To locate the biaxial strain in the (0001) plane that brings the mean nearest-neighbour distance of Ni4Si3Ge (R3) to 2.3804 Å (tolerance 0.0009 Å), we carried out a series of MACE-MPA-0 calculations with MACE. Calculations are available only at the following settings: -1, -0.5, 0, +0.5 and +1 %.

We began at 0 %, which yields 2.3727 Å. It is known that stretching a crystal usually moves its atoms apart. As the value so far was too low, the search moved to +0.5 %, where the result was 2.3763 Å. A straight line through the last two runs reaches the target at about +1.07 %. The nearest available setting, +1 %, gives 2.3805 Å. This lies within the tolerance of the target value, and the search therefore stops here.